Which of the crystals of space group P3m1 has the wanted effective hole mass?

I searched 10 crystals of space group P3m1 for one with an effective hole mass of 0.205 mₑ, allowing 0.020 mₑ either way. The effective hole mass of each candidate came from a separate r2SCAN calculation in the unnamed code.

Earlier calculations give the minimum direct gap for every candidate, listed here:

```
candidate  minimum direct gap (eV)
GaAlAs2                      1.298
Si4GeC5                      3.410
Mg2ZnCdO4                    1.251
Zn3HgS4                      1.275
AlInAsP                      1.340
AlInSbAs                     0.349
GaIn5P6                      0.837
GaAlP2                       1.978
Si4SnC5                      2.696
GaAlSb2                      0.596
```

Among crystals of space group P3m1, a larger minimum direct gap has mostly gone with a larger effective hole mass in earlier results. I used that to guide the choice. For the first run I took AlInAsP, and the result is 0.237 mₑ. The value is too high. Going to a smaller minimum direct gap leads to Mg2ZnCdO4 at 1.251 eV, which gives 1.126 mₑ. Against expectation, the result for Mg2ZnCdO4 is further from the target. The minimum direct gap is evidently not the whole story, so the search continues. Since the value is above the target, AlInSbAs is chosen next for its smaller minimum direct gap of 0.349 eV. It yields 0.135 mₑ. A linear estimate from the last two runs gives a minimum direct gap of roughly 0.413 eV. The nearest crystal still available is GaAlSb2 (0.596 eV), with a result of 0.142 mₑ. Since the value falls short, the next candidate is GaIn5P6, whose minimum direct gap of 0.837 eV is larger. The result is 0.211 mₑ. This crystal is the answer, since its result is within the tolerance of the target.